# Finding the biaxial strain in the (010) plane that gives SrTi2PbO6 (Pmm2) a target band gap

Here we search for the biaxial strain in the (010) plane that brings the band gap of SrTi2PbO6 (Pmm2) to 3.630 eV within 0.010 eV, using GLLB-SC in GPAW 26.7.0. The structures used here had already been relaxed with another method, PBEsol. Our choice is restricted to -2.25, -1.5, -0.75 and 0 %, because these are the only settings at which a run can be done.

At 0 %, the starting point, the result is 3.682 eV.

With the first run at one end of the range giving too high a value, the search can only continue toward the other end. The next step is -1.5 %, which yields 3.558 eV.

Fitting a straight line through the last two results gives about -0.63 %. The next run is at -0.75 %, as close as we can get, and it gives 3.625 eV.

This is close enough to 3.630 eV, so the search is complete after three runs.